For Ti3GeO8 (P3m1), we ask which biaxial strain in the (11-20) plane gives a minimum direct gap of 3.396 eV, with a tolerance of 0.009 eV, and answer it with PBEsol runs in GPAW. Runs can be performed at -1, 0, +1 and +2 %, but not at any intermediate setting.

Starting at 0 %, we obtain 3.544 eV. That is above the target. A second run, at +2 %, gives 3.398 eV and shows the direction. That result meets the target of 3.396 eV within the tolerance, and we stop after two runs.